**Mo (bcc): dependence of the density on pressure**

Target: a density of 10.305 g/cm³ (tolerance 0.020 g/cm³) for Mo (bcc), adjusted through the pressure. Method: PBE, Quantum ESPRESSO. Calculations are available only at 0, 3, 6, 9 and 12 GPa.

Starting at 0 GPa, the calculation gives 10.078 g/cm³. Because pressure raises the density and the present value is too low, setting 3 GPa was taken next. It gave 10.193 g/cm³. A linear estimate based on the last two runs gives about 5.9 GPa. Of the available settings, 6 GPa is closest. It yields 10.303 g/cm³. The result agrees with the target of 10.305 g/cm³ within the tolerance, so no further runs were made.